# A target maximum zone-centre phonon frequency without LO shift among crystals that contain phosphorus

Which of 12 crystals that contain phosphorus has a maximum zone-centre phonon frequency without LO shift of 318.60 cm⁻¹, within 8.00 cm⁻¹? We calculate the maximum zone-centre phonon frequency without LO shift for one candidate at a time with PET-OMat-S in UPET. Earlier calculations give the mean nearest-neighbour distance for every candidate. These values are collected in the following table.

| candidate | structure | mean nearest-neighbour distance (Å) |
|---|---|---|
| Ga2SbP | P3m1 | 2.4713 |
| Sn3P2S3 | P-62m | 2.6237 |
| Li2AgP | P6_3/mmc | 2.5135 |
| MgHgPBr | R3m | 2.5256 |
| Ta2As3P | Cm | 2.5993 |
| Eu3BiP | P-6m2 | 2.9840 |
| Ga2In3P5 | R3m | 2.4689 |
| Al4PN3 | Amm2 | 1.9753 |
| Ga7Sb3P4 | R3m | 2.4565 |
| AlP | zinc blende | 2.3849 |
| Zr4Sb5P3 | Pm | 2.8086 |
| LiLaPbP2 | Pmmm | 2.7261 |

For crystals that contain phosphorus, earlier results link a larger mean nearest-neighbour distance to a lower maximum zone-centre phonon frequency without LO shift in most cases. The choice of candidates follows this rule. The search begins with AlP, which gives 427.26 cm⁻¹. The result exceeds the target. We pick a crystal with a larger mean nearest-neighbour distance, Sn3P2S3 at 2.6237 Å, and obtain 264.13 cm⁻¹. Drawing a straight line through the last two results gives a mean nearest-neighbour distance of about 2.5440 Å for the target. Next, then, is MgHgPBr (2.5256 Å), with 350.69 cm⁻¹. The last two results, joined by a straight line, point to a mean nearest-neighbour distance near 2.5620 Å. Running Ta2As3P, whose mean nearest-neighbour distance of 2.5993 Å is the nearest among those left, gives 319.05 cm⁻¹. With this result the target of 318.60 cm⁻¹ is met, and the search among the crystals is complete.